Calculations with PBE, performed in SIESTA, are used to determine the biaxial strain in the (001) plane at which the band gap of HfO2 (rutile) equals 3.66 eV to within 0.01 eV. Within this study, a crystal can be evaluated at 0, +1.2, +2.4 and +3.6 % only.

A first calculation is made at 0 % and returns 3.80 eV. The initial calculation was made at an extreme setting and produced a value above the target. This leaves only settings on one side, and the search proceeds to +2.4 %, for which the result is 3.66 eV. This is within the tolerance around the target, and no further runs are needed. The search required two runs in total.